# The biaxial strain in the (11-20) plane that gives SiC (P3m1) a chosen mean nearest-neighbour distance

At what biaxial strain in the (11-20) plane does the mean nearest-neighbour distance of SiC (P3m1) come to 1.865 Å, within a tolerance of 0.002 Å? Calculations with PET-OMAD-S in UPET are used to find out. Calculations for this entry are available only at -1.5, 0, +1.5 and +3 %.

The search begins at +1.5 %, where the result is 1.895 Å.

So far the result is too high. It is known that stretching a crystal usually moves its atoms apart, so -1.5 % is the natural next step, and it gives 1.865 Å.

This meets the target of 1.865 Å within the tolerance, and the search is complete.